Which of the 12 crystals of space group P1 has a Young's modulus of 124.75 GPa, to within 7.00 GPa? The Young's modulus is calculated for one candidate at a time with MACE-MPA-0 in MACE.

Values of volume per atom from earlier calculations are available for all candidates:

```
candidate       volume per atom (Å³)
YSc2AlN4                       12.00
Zn4SiGe2SnN8                   12.04
AlInP6O18                      13.07
MgZn3Hg2Se6                    26.48
Al6GaInB4As12                  20.77
TaNbSb2O10                     12.31
CaMgGe4O10                     11.40
LuGaAg2O4                      14.13
Na2Ga2SiGe3O12                 11.73
SiGeSO3                        17.55
MgZnCd2Te3Se                   32.52
Al3Ga2In6BSb12                 31.86
```

The search draws on a trend seen in earlier results for crystals of space group P1, where a larger volume per atom mostly comes with a lower Young's modulus.

For the first candidate, CaMgGe4O10, the result is 178.13 GPa.

As the value exceeds the target, a crystal with a larger volume per atom is chosen next. This is SiGeSO3, at 17.55 Å³, and the result is 56.77 GPa.

A linear estimate from the last two results suggests a volume per atom of roughly 14.11 Å³. The nearest remaining candidate is LuGaAg2O4, at 14.13 Å³, which yields 109.71 GPa.

A straight line through the last two results puts the target at a volume per atom of about 13.16 Å³. Of the remaining candidates, AlInP6O18 comes closest (13.07 Å³), and it gives 106.96 GPa.

Against the rule of thumb, AlInP6O18 takes the value further from the target. Clearly the volume per atom is not all that matters, and the search goes on. Since the value is too low, Na2Ga2SiGe3O12 is tried next because of its smaller volume per atom of 11.73 Å³. Its result is 127.76 GPa.

That matches the target within the tolerance, and the search stops.